## Searching crystals of space group Amm2 for a target lattice parameter c

Which of 14 crystals of space group Amm2 has a lattice parameter c of 12.7956 Å, within 0.0600 Å? The lattice parameter c is calculated for one candidate at a time with Stillinger-Weber in LAMMPS 22 Jul 2025.

The mean atomic mass of each candidate is already known and listed below.

<table>
<tr><th>candidate</th><th>mean atomic mass (u)</th></tr>
<tr><td>Hg4TeSeS2</td><td>134.1</td></tr>
<tr><td>Zn7HgTe2Se6</td><td>86.7</td></tr>
<tr><td>Zn2Cd2SeS3</td><td>66.3</td></tr>
<tr><td>Zn4Te3Se</td><td>90.4</td></tr>
<tr><td>Cd4Te3Se</td><td>113.9</td></tr>
<tr><td>ZnCd2HgS4</td><td>77.4</td></tr>
<tr><td>Zn3HgSe2S2</td><td>77.3</td></tr>
<tr><td>Cd3HgTeSeS2</td><td>101.1</td></tr>
<tr><td>ZnCd3Te4</td><td>114.1</td></tr>
<tr><td>Zn4Te2SeS</td><td>78.5</td></tr>
<tr><td>Zn3CdSeS3</td><td>60.5</td></tr>
<tr><td>ZnCd3TeSe3</td><td>95.9</td></tr>
<tr><td>ZnCd3S4</td><td>66.4</td></tr>
<tr><td>ZnCd3Te3Se</td><td>108.0</td></tr>
</table>

The choice of candidate follows a pattern seen earlier for crystals of space group Amm2. Where the mean atomic mass is higher, the lattice parameter c is mostly larger as well.

The calculation for Zn4Te3Se, the first candidate, gives 12.0105 Å. To raise the result, we choose Cd4Te3Se, whose mean atomic mass of 113.9 u is higher. The calculation gives 12.7610 Å. That settles the search: this crystal is the one wanted.